**Finding the biaxial strain in the (111) plane that gives PdSe2 (Pa-3) its wanted density**

Calculations with PBE in Quantum ESPRESSO 7.5 tell us at which biaxial strain in the (111) plane the density of PdSe2 (Pa-3) equals 7.15 g/cm³ within 0.01 g/cm³. The available runs use -1.5, -1, -0.5 and 0 %, and nothing lies in between.

At 0 %, the first calculation yields 7.12 g/cm³. So far the value is too low. We know that stretching a crystal usually lowers its density. This points to -1 % as the next setting, and it yields 7.18 g/cm³. From a straight line through the last two points, the target lies at about -0.50 %. The nearest setting, -0.5 %, gives 7.15 g/cm³. That is close enough to the target of 7.15 g/cm³, and the search ends here.